For Si2GeN4 (P2_1/m), the share of Si replaced by Sn is varied until the calculated band gap equals 3.610 eV within 0.200 eV. All runs use PBEsol in VASP 6.6.1. Calculations are available only at the settings 0, 25, 50, 75 and 100 %.

Starting at 50 %, the calculation produces 1.764 eV. This is too low. A single run does not show which way the setting should move, so a second run is made at 0 %. It gives 3.649 eV. That result is within the tolerance, and the search is complete after two runs.